The density across crystals that contain carbon and how to hit a target

The aim here is to find, among 13 crystals that contain carbon, one with a density of 2.1 g/cm³ to within 0.3 g/cm³. Each candidate is calculated in turn using r2SCAN+rVV10 in VASP 6.6.1. We already know the mean atomic mass of each candidate, collected in the table below.

```
candidate,structure,mean atomic mass (u)
Ge2Pb3C,I-4m2,130
CO2,R-3c,15
Ti4WC5,R-3m,44
TaBiC2,R3m,103
GePb2C2,R3m,102
LaC6,Pm-3m,30
Si3Ge2PbC2,P3m1,58
TaVC2,P-6,64
Nb2W2CN,P4mm,97
H4CN2O,P-42_1m,8
NbC,rock salt,52
Sn2CS2,I4/mmm,63
K2PtC2,P-3m1,59
```

Looking at earlier results for crystals that contain carbon, a higher mean atomic mass usually comes with a higher density. The search makes use of this.

We begin with H4CN2O, whose density comes out as 1.5 g/cm³.

The last result is too low, which points to a crystal with a higher mean atomic mass. For CO2, with 15 u, we get 1.9 g/cm³.

That settles it: this is the crystal the search set out to find.